I looked for the share of Si replaced by Sn that gives Si3GeO8 (P3) a band gap of 2.580 eV, allowing 0.100 eV either way. The calculations use PBE+D3 in CP2K 2026.2. The geometries come from an earlier relaxation with PBE. The available runs cover 0, 33.3, 66.7 and 100 % and nothing in between.

Starting at 0 %, I obtain 4.578 eV. My first run used a setting at one end of the available range, and the value came out too high. That left only the settings on one side. I ran 66.7 % next, and it gave 2.604 eV. This result meets the target within the tolerance, and two runs were enough.